For Zr2MoN3 (P-3m1), the biaxial strain in the (0001) plane yielding a density of states near the Fermi level of 0.45 states/eV per atom to within 0.01 states/eV per atom is sought. PBEsol calculations with VASP are used for this purpose. Runs could be performed at -2, -1, 0, +1 and +2 % only.

A value of 0.51 states/eV per atom results from the initial calculation at 0 %.

The result is too high. Since a single run does not indicate which direction to take, a further calculation at -1 % is made, yielding 0.48 states/eV per atom.

Linear estimation based on the last two runs gives a setting of about -2.0 %. The run at -2 %, the closest available, results in 0.45 states/eV per atom.

The target of 0.45 states/eV per atom is thus met within the tolerance, and no further runs were required.